I need the share of Si replaced by Sn at which TiSi3O8 (P3m1) has a lattice parameter c of 10.031 Å, with a tolerance of 0.050 Å. To find it I ran r2SCAN calculations in the unnamed code at several settings. My runs are limited to 0, 33.3, 66.7 and 100 %.

At 0 % the result is 8.948 Å.

I began at one end of the available settings. The value was too low, so the only settings left to try were on one side, and I continued with 33.3 %. It gave 9.229 Å.

That step went the right way but not far enough, so I moved on to 100 %. It gives 10.048 Å.

This value is acceptable, and I stopped the search.